At which biaxial strain in the (001) plane does the band gap of MgPb2TeO6 (Fm-3m) reach 3.90 eV, within 0.01 eV? Calculations with HSE06@PBE in GPAW 26.7.0 answer this. All calculations used structures relaxed earlier with PBE. The available settings are limited to -0.5, 0, +0.5 and +1 %.

First run at +0.5 %: 3.86 eV. This is too low, and one run does not show which way to go. A second run at 0 % gives 3.90 eV. This meets the target within the tolerance. The search ends after two runs.